This problem asks for the strain along [111] under uniaxial stress that brings the density of AlNi (CsCl type) to 6.26 g/cm³, within 0.01 g/cm³. Each run is an LDA calculation in CP2K. A run may be performed at each of the settings -1.5, 0, +1.5 and +3 %, but at no other setting.

The search begins at 0 %, where the result is 6.32 g/cm³. It is known that stretching a crystal usually lowers its density. As the value so far is too high, the next setting lies on the side this indicates, and the run at +3 % gives 6.22 g/cm³. Drawing a straight line through the last two points puts the target near +1.8 %. The next run is therefore made at +1.5 %, the nearest available setting, and gives 6.27 g/cm³. This result is acceptable within the tolerance, which ends the search.